# Finding the pressure that gives Ga2TeS (P4/mmm) a chosen mean nearest-neighbour distance

The aim is to find the pressure at which the mean nearest-neighbour distance of Ga2TeS (P4/mmm) reaches 2.739 Å, within 0.003 Å. Calculations with AM05 in VASP 6.6.1 are used to answer this. At settings other than 0, 1, 2 and 4 GPa, no runs could be done.

A first run at 0 GPa results in 2.768 Å.

Up to this point the value was too high. It is known that pressure usually brings the atoms closer together, so the search moved to 2 GPa and obtained 2.741 Å. This is within the tolerance, so the search ended after two runs.